Which of the crystals of space group Cmc2_1 has the density we need

We are looking among 10 crystals of space group Cmc2_1 for one with a density of 3.459 g/cm³, to within 0.100 g/cm³. Each candidate is calculated separately with PBEsol in VASP.

The candidates and their known mean atomic mass are listed in the table below.

```json
[
  {"candidate": "ZnO", "mean atomic mass (u)": 40.7},
  {"candidate": "InCl", "mean atomic mass (u)": 75.1},
  {"candidate": "ScAl3N4", "mean atomic mass (u)": 22.7},
  {"candidate": "Si2N2O", "mean atomic mass (u)": 20.0},
  {"candidate": "GaAl3N4", "mean atomic mass (u)": 25.8},
  {"candidate": "AlIn2N3", "mean atomic mass (u)": 49.8},
  {"candidate": "Ga2InN3", "mean atomic mass (u)": 49.4},
  {"candidate": "YAl3N4", "mean atomic mass (u)": 28.2},
  {"candidate": "Y2AlN3", "mean atomic mass (u)": 41.1},
  {"candidate": "HBr", "mean atomic mass (u)": 40.5}
]
```

Earlier results tell us that for crystals of space group Cmc2_1, the density is mostly higher when the mean atomic mass is higher. That guides the choice here.

We start with Ga2InN3, which gives 6.517 g/cm³.

That is too high, so next we take a crystal with a lower mean atomic mass: Si2N2O, whose mean atomic mass is 20.0 u. It gives 2.773 g/cm³.

From the two latest results, a straight line gives a mean atomic mass of roughly 25.4 u. Among those left, GaAl3N4 is nearest with 25.8 u, and its result is 4.017 g/cm³.

A linear estimate from the last two results points to a mean atomic mass of about 23.2 u. The closest remaining candidate is ScAl3N4, at 22.7 u. It gives 3.348 g/cm³.

No crystal was found in this search. The rule we followed, read together with the values calculated so far, puts the mean atomic mass of the wanted crystal between 22.7 u and 25.8 u. We have no untried candidate in that interval, so the search stops. Of everything computed, ScAl3N4 came nearest, with 3.348 g/cm³.